Which of the point defects in crystals that contain germanium has the wanted maximum gap near the Fermi level

We are looking for a maximum gap near the Fermi level of 2.86 eV, within 0.10 eV, among 10 point defects in crystals that contain germanium. The maximum gap near the Fermi level is calculated for one crystal at a time, with PBE in VASP 6.6.1. The table below lists the distance to the site's neighbours of each candidate, known from earlier calculations.

\begin{tabular}{lrrr}
\hline
candidate & crystal structure & defect & mean distance to neighbours (Å) \\
\hline
MgGeBr6 & – & Fe-doped, sheet, cell of 32 atoms & 2.4374 \\
Si3Ge3N8 & P-6 & Ce-doped, cell of 28 atoms & 2.1446 \\
Mg2GeSnO6 & R3 & Bi-doped, cell of 40 atoms & 2.2452 \\
SiGe5N8 & Pm & 6.25\% O & 1.9135 \\
SiGeSn2O8 & Cmmm & Sb-doped, cell of 24 atoms & 2.0763 \\
Si5Ge & P2/m & Al-doped, cell of 24 atoms & 2.4439 \\
MgGeP2 & I-42d & Ga-doped, cell of 32 atoms & 2.4292 \\
Si3GeC4 & P3m1 & B-doped, cell of 32 atoms & 1.9665 \\
HfGeSn2O8 & Cmm2 & Bi-doped, cell of 24 atoms & 2.2245 \\
Si2GeN4 & Cc & Ga-doped, cell of 28 atoms & 1.9073 \\
\hline
\end{tabular}

To choose the next candidate, we use a trend from earlier results for point defects in crystals that contain germanium: where the distance to the site's neighbours is larger, the maximum gap near the Fermi level is mostly smaller.

The first candidate is Ce-doped Si3Ge3N8. Its maximum gap near the Fermi level comes out as 1.32 eV. Since the result is too low, SiGe5N8 with 6.25% O comes next. Its distance to the site's neighbours of 1.9135 Å is smaller. The calculation gives 1.60 eV. This is too low, so a crystal with a smaller distance to the site's neighbours is chosen next: Ga-doped Si2GeN4, with a distance to the site's neighbours of 1.9073 Å. It gives 3.29 eV. At this point the exercise has a clear outcome. Following the rule, the wanted crystal should have a distance to the site's neighbours from 1.9073 Å to 1.9135 Å, but no untried candidate lies in that interval. Of the crystals we did compute, Ga-doped Si2GeN4 came nearest, with 3.29 eV. In all, the search took three runs.